# Locating the pressure at which In3BP4 (P-43m) reaches a target lattice parameter a

In3BP4 (P-43m): the pressure is sought at which the lattice parameter a equals 5.524 Å within 0.002 Å. Runs use PET-MAD-S 1.6 in UPET 0.3.1. Runs are available only at 0, 0.5, 1, 1.5 and 2 GPa.

The first run, at 0 GPa, gives 5.552 Å.
The result so far is too high, and pressure usually shortens the lattice parameters. This points to 1 GPa, which gives 5.530 Å.
The last two runs, joined by a straight line, put the target near 1.27 GPa. The run at 1.5 GPa, the closest setting available, gives 5.519 Å.
Settings 1 GPa and 1.5 GPa are neighbours, and the target 5.524 Å falls between their results. Both lie outside the tolerance, so no setting is accepted. 1.5 GPa comes closest, with 5.519 Å. By linear interpolation the target corresponds to roughly 1.27 GPa.